Search among crystals of two elements for a target mean nearest-neighbour distance

Which of 10 crystals of two elements has a mean nearest-neighbour distance of 2.408 Å, within 0.050 Å? The mean nearest-neighbour distance is calculated for one candidate at a time with r2SCAN+rVV10 in the unnamed code.

Each candidate's mean atomic mass is available in advance, as listed here.

```
candidate         mean atomic mass (u)
Te2C (Cmce)                         89
CS2 (R-3c)                          25
Mn3Ir (P6_3/mmc)                    89
HC (Pbca)                            7
TaPd3 (P6_3/mmc)                   125
Pt3Te4 (R-3m)                      157
Sn3Te4 (R-3m)                      124
Cu2O (P4_32_12)                     48
PtS2 (P6_3mc)                       86
SnSe2 (P6_3/mmc)                    92
```

Among crystals of two elements, a higher mean atomic mass mostly goes with a larger mean nearest-neighbour distance, according to earlier results. The search uses this.

Starting with HC gives a mean nearest-neighbour distance of 1.084 Å.

This is too low, so the next candidate has a higher mean atomic mass: Sn3Te4, with 124 u. It gives 2.938 Å.

The straight line through the last two results reaches the target at a mean atomic mass of about 91 u, and SnSe2 (92 u) is closest among those left. It gives 2.795 Å.

The result exceeds the target. Next is a crystal with a lower mean atomic mass, PtS2 (86 u), which gives 2.387 Å.

This crystal meets the criterion, so no further candidates are checked.